Task for GaAlAs2 (Pmn2_1): tune the share of As replaced by P until the lattice parameter b hits 7.807 Å, within 0.020 Å. All runs use PBEsol in VASP 6.6.1. The only settings we can calculate are 0, 25, 50, 75 and 100 %.

We start at 50 % and get 7.870 Å. Above target, direction unknown. Second run at 25 %: 7.951 Å.

A straight line through the last two runs reaches the target at about 69 %. The nearest available setting is 75 %, and it gives 7.795 Å. The value is close enough to 7.807 Å, so the search closes after three runs.